The question here is which strain along [100] under uniaxial stress gives PdPt3 (Cmmm) a density of 19.276 g/cm³, within 0.005 g/cm³, and we settled it with PBEsol calculations in VASP. Calculations are available only at -1, -0.5, 0, +0.5 and +1 %, so the answer is limited to these settings.

The search began at 0 %, where the value is 19.322 g/cm³. The value so far is too high, and since stretching a crystal usually lowers its density, the next run moved to +0.5 %, which gave 19.299 g/cm³.

A straight line through the last two runs reaches the target at about +1.00 %. The nearest available setting is +1 %, which gives 19.278 g/cm³. The target, 19.276 g/cm³, is thus reached within the tolerance after three runs, and the search ends.